Finding the pressure at which CuH4C5SN3 (P2_1) reaches a target lattice parameter b

The task is to bring the lattice parameter b of CuH4C5SN3 (P2_1) to 10.4174 Å, within 0.0200 Å, by changing the pressure. Each run is a PBE+D3(BJ) calculation in VASP. The available settings are 0, 2, 4 and 6 GPa. Runs at any other setting are not possible.

At 0 GPa, the first run gives 10.5538 Å. With the value too high, and knowing that pressure usually shortens the lattice parameters, we choose 2 GPa. This run gives 10.4084 Å. The result lies within the tolerance of the target value. We stop. To hit 10.4174 Å exactly, the setting would be about 1.88 GPa, interpolated between the runs.